Among 10 crystals that contain titanium, I'm looking for one whose elastic constant C33 comes to 224.88 GPa, within 9.00 GPa. Method: PBEsol in the unnamed code, one candidate per run. From earlier calculations, the formation energy of each candidate is already known:

| candidate | structure | formation energy (eV/atom) |
|---|---|---|
| TiTaAg2 | P-6m2 | 0.205 |
| Ti2Ta3 | I4/mmm | 0.090 |
| Ba2TiPbO6 | P4/mmm | -2.456 |
| Ti2GaCu | I4/mmm | -0.332 |
| Ti2Al9Ni2Cu2 | P3m1 | -0.283 |
| Ba2SrTi3O9 | P-3m1 | -3.230 |
| TiTaIr2 | P4/mmm | -0.723 |
| TiCrCN | P4/mmm | -0.837 |
| HfTiSi | P4/nmm | -0.790 |
| HfTiC | R3m | -0.689 |

Among crystals that contain titanium, a higher formation energy has mostly gone with a lower elastic constant C33 in earlier results, so the search uses that as a guide.

Starting with TiCrCN, the calculated elastic constant C33 is 532.84 GPa.

The result is above the target, so the next candidate should have a higher formation energy. Ti2Ta3 has 0.090 eV/atom and comes out at 193.48 GPa.

Too low. Going to a lower formation energy, I picked Ti2Al9Ni2Cu2 (-0.283 eV/atom), which gives 218.87 GPa.

That matches the target of 224.88 GPa, and the search is done after three runs.